# Finding the biaxial strain in the (001) plane at which Sr3Ca3ZnAu2Hg (Amm2) reaches a given strain normal to the plane

Aim: find the biaxial strain in the (001) plane at which Sr3Ca3ZnAu2Hg (Amm2) has a strain normal to the plane of 1.113 % (tolerance 0.200 %). Method: PBEsol, run in VASP. Possible settings for the runs: -2.4, -1.2, +1.2 and +2.4 % only.

At +2.4 % the result is −2.300 %. The result is too low, and a crystal that is stretched in a plane usually gets thinner across it. Moved to +1.2 % accordingly, which gives −1.170 %. The last two runs, joined by a straight line, meet the target at roughly −1.2 %. Using −1.2 %, the nearest available, gives 1.233 %. This meets the target. Setting −1.2 %, result 1.233 %, after three runs.